Which crystal should we pick? The candidates are 14 crystals of space group R3m. The goal is a maximum zone-centre phonon frequency without LO shift of 608.53 cm⁻¹, within 20.00 cm⁻¹. We compute the maximum zone-centre phonon frequency without LO shift of each candidate separately, with LDA in CP2K 2026.2. Earlier calculations give the mean nearest-neighbour distance of each candidate. They are listed below.

```
candidate  mean nearest-neighbour distance (Å)
ZnCdTe2                                   2.66
Hg2TeSe                                   2.67
Hg2AsI                                    2.66
ZrSiC2                                    1.95
InSbTe2Se                                 2.88
Cd4HgTe5                                  2.79
GeBi2Se4                                  2.80
Al4TeSe2S                                 2.45
InBP2                                     2.11
Ga7AsP6                                   2.34
GePbAsP                                   2.40
Zn5Te2S3                                  2.38
GaBSbAs                                   2.20
BiPTe2S                                   2.80
```

For crystals of space group R3m, past results show a trend. When the mean nearest-neighbour distance is larger, the maximum zone-centre phonon frequency without LO shift is mostly lower. We let this guide the search. We start with GeBi2Se4. The result is 203.67 cm⁻¹. With the result below the target, the search moved to GaBSbAs, whose mean nearest-neighbour distance is smaller at 2.20 Å, and obtained 619.26 cm⁻¹. That is our crystal. In total we made two runs.